At which share of Sn replaced by Ge does the mean nearest-neighbour distance of Sn2Se3S (single layer) reach 2.48 Å, within 0.01 Å? This is answered with PBEsol calculations in VASP. Calculations can be carried out only at the following settings: 0, 25, 50, 75 and 100 %.

A first run at 50 % yields 2.53 Å. To find the direction, a second run is made at 75 %, because the first value is too high. The result is 2.51 Å.

A run further on, at 100 %, follows because the last step went the right way but stopped short. It gives 2.48 Å. Here the result falls within the tolerance, which concludes the search.